Problem: for InAgSn (Cm), which biaxial strain in the (010) plane brings the mean nearest-neighbour distance to 3.1019 Å within 0.0005 Å? Each trial is a PBE calculation in VASP. We may compute the crystal at -1, 0, +1 and +2 % and at no other setting.

We begin at +1 % and obtain 3.0989 Å. One run below the target fixes no direction, so a second is made at −1 %, giving 3.1028 Å. The results at −1 % and +1 % bracket the target. The next run is at 0 %, in between, and gives 3.1005 Å. The target 3.1019 Å falls between the results for the adjacent settings −1 % and 0 %, and neither lies within the tolerance. The closest result is 3.1028 Å, for −1 %. A linear estimate gives about −0.6 %.